**Finding the biaxial strain in the (001) plane that gives ScNbO4 (P2/c) a set density**

The density of ScNbO4 (P2/c) depends on the biaxial strain in the (001) plane. We look for the setting that gives 4.69 g/cm³, within 0.01 g/cm³. Each run uses r2SCAN in the unnamed plane-wave code. The runs exist for 0, +1, +2 and +3 %, and for no other settings.

Run one uses 0 % and yields 4.80 g/cm³. Physics points the way here: stretching a crystal usually lowers its density. With the value too high, we pick +1 %. The result is 4.75 g/cm³. We draw a straight line through the last two results. It hits the target near +2.2 %. We run at +2 %, the closest setting, and get 4.69 g/cm³. That is close enough to 4.69 g/cm³, and we stop here after three runs.